### Selecting from indium vacancies by defect formation energy

We are given 11 indium vacancies. We look for one whose defect formation energy equals 3.244 eV to within 0.200 eV. Each candidate is calculated separately with PBEsol in VASP.

For each candidate, the outward shift of the neighbours is known from earlier work. We list them here.

```
candidate	crystal structure	defect	mean outward shift of neighbours (Å)
In7Bi	P-6m2	In vacancy (site 3 of 3), cell of 23 atoms	0.0
Al2GaInO6	R3	In vacancy, cell of 39 atoms	0.1
GaIn3As3P	Pmm2	In vacancy (next to 4 As), cell of 31 atoms	-0.4
InAg3	Cu3Au type	In vacancy, cell of 31 atoms	-0.1
In4SbP3	P-43m	In vacancy, cell of 31 atoms	-0.6
ScGaIn2N4	P3m1	In vacancy (site 1 of 2), cell of 31 atoms	0.2
Al2GaIn2P5	Cm	In vacancy (site 2 of 2), cell of 29 atoms	-0.4
ScNbInC	P-6m2	In vacancy (next to 6 In and 6 Sc), cell of 31 atoms	0.0
InAlN2	Cm	In vacancy (site 1 of 3), cell of 35 atoms	0.1
ScAl2In3N6	P3m1	In vacancy (site 3 of 3), cell of 35 atoms	0.2
La3InN	Pm-3m	In vacancy, cell of 39 atoms	0.1
```

For indium vacancies, earlier results link the outward shift of the neighbours to the defect formation energy. A larger outward shift of the neighbours mostly comes with a higher defect formation energy. The search follows this trend. First we take the In vacancy in Al2GaInO6. Its defect formation energy is 7.957 eV. That value is too high. A smaller outward shift of the neighbours should help, so we try the In vacancy in GaIn3As3P (-0.4 Å). The result is 3.180 eV. That is close enough to 3.244 eV. This crystal is our answer.